For ZrHf4O10 (C2/m), the aim is to find the pressure at which the density comes to 9.82 g/cm³ within 0.02 g/cm³. Calculations with SevenNet-l3i5, carried out in SevenNet, settle the matter. At our disposal are runs at the settings 0, 2.5, 5 and 10 GPa and at no others, and it is within this set that the answer has to be found.

We begin at 0 GPa, where the calculation gives 9.72 g/cm³. It is known that pressure raises the density. With the current value too low, this fixes the side on which the search must continue, and the run with 5 GPa returned 9.91 g/cm³. Drawing a straight line through the last two points, one expects the target near 2.6 GPa. The run at 2.5 GPa, the nearest setting to this, yields 9.81 g/cm³. That is close enough to 9.82 g/cm³, so no further run is needed.